The aim is to find which of 9 crystals that contain oxygen has a volume per atom of 24.3 Å³, within 0.6 Å³. The volume per atom is calculated with rev-vdW-DF2 in CP2K, one candidate at a time.

For all candidates, the mean atomic mass is known beforehand:

<table>
<tr><th>candidate</th><th>structure</th><th>mean atomic mass (u)</th></tr>
<tr><td>ZnSnO3</td><td>R3c</td><td>46</td></tr>
<tr><td>CsOs2O6</td><td>Fd-3m</td><td>68</td></tr>
<tr><td>Li2CO3</td><td>C2/c</td><td>12</td></tr>
<tr><td>RbLuO2</td><td>R-3m</td><td>73</td></tr>
<tr><td>TaNbAg2O6</td><td>R3</td><td>59</td></tr>
<tr><td>Hg2O</td><td>Pn-3m</td><td>139</td></tr>
<tr><td>Rb2O</td><td>antifluorite</td><td>62</td></tr>
<tr><td>GeO2</td><td>rutile</td><td>35</td></tr>
<tr><td>SrSnO3</td><td>cubic perovskite</td><td>51</td></tr>
</table>

For crystals that contain oxygen, earlier results show mean atomic masses and volumes per atom rising together in most cases, and the choice of candidates follows this.

The search begins with Li2CO3, at 10.0 Å³. Too low, so we move to a higher mean atomic mass: RbLuO2, with 73 u, gives 18.6 Å³. The result is too low. Next is Hg2O, whose mean atomic mass is higher (139 u), giving 24.1 Å³. With the target of 24.3 Å³ met within tolerance, this crystal ends the search. In total, three runs were made.